Target: a maximum zone-centre phonon frequency without LO shift of 1510.10 cm⁻¹ within 50.00 cm⁻¹, among 15 crystals that contain titanium. Each candidate is calculated in turn with MACE-MPA-0 in MACE.

The table lists the volume per atom of each candidate, as obtained in earlier calculations.

```
candidate   structure  volume per atom (Å³)
Zr2TiVSi8          P2                14.888
TiNb3Ir8        P-4m2                16.189
TiNbAl3Co3       R-3m                13.612
TiSnAs2Se2       Imm2                22.841
TiZnCu2S4      Pmn2_1                19.559
LiTi2BiO6      P4/mmm                11.784
Ti2CN4          P-3m1                10.689
NaTiTa2O6       Fm-3m                12.675
Ti5CN4           C2/m                 9.621
TiNbO4         Pca2_1                11.930
TiCdAg2O4       P-3m1                13.988
TiFe2SnH2        Amm2                10.498
Ti4In2BO        P-3m1                15.251
NaLaTi2O6        Amm2                11.987
Zr2HfTiSe8      I-42m                24.047
```

Among crystals that contain titanium, those with a larger volume per atom have mostly had a lower maximum zone-centre phonon frequency without LO shift in earlier results, and the choice of candidates follows this.

Starting with TiSnAs2Se2 gives 243.03 cm⁻¹. To bring the value up, NaLaTi2O6 with a smaller volume per atom (11.987 Å³) is calculated next: 781.96 cm⁻¹. This is too low, so a crystal with a smaller volume per atom comes next: TiFe2SnH2, with 10.498 Å³. It gives 1517.77 cm⁻¹. TiFe2SnH2 gives 1517.77 cm⁻¹, which meets the target of 1510.10 cm⁻¹, after three runs.